### Looking for the strain along [11-20] under uniaxial stress that gives LaCeBr6 (P-6) the wanted mean nearest-neighbour distance

Task: tune the strain along [11-20] under uniaxial stress until LaCeBr6 (P-6) has a mean nearest-neighbour distance of 3.072 Å, within 0.001 Å. All runs are PBE in GPAW 26.7.0. The available settings are limited to -2, -1, 0, +1 and +2 %, and the answer must be sought among these.

Run 1 at 0 % gives 3.078 Å. Above target. A second run at -2 % should show the direction. It gives 3.087 Å. The linear estimate says about +1.3 %. We ran the nearest available setting, +1 %, and got 3.072 Å. Close enough to 3.072 Å, so we're done.